## MnZn2NiTe4 (Pmm2): adjusting biaxial strain in the (001) plane to obtain a required in-plane stress

At which biaxial strain in the (001) plane does the in-plane stress of MnZn2NiTe4 (Pmm2) reach -0.519 GPa, within 0.080 GPa? This is determined here through PET-OMat-S calculations in UPET. Calculations are available only at the following settings: -2, -1, +1 and +2 %.

The search begins at +1 %, which gives 0.353 GPa. At this stage the result is too high. It is known that more stretching needs more tensile stress. The search therefore moves to -2 %, where the value is -0.744 GPa. On a linear estimate from the last two runs, about -1.4 % is required. The run at -1 %, closest to this, gives -0.356 GPa. The results for the adjacent settings -2 % and -1 % enclose the target of -0.519 GPa, yet both lie outside the tolerance. The search thus ends without a match. The better of the two is -1 %, at -0.356 GPa. Linear interpolation between the results indicates a crossing at about -1.4 %.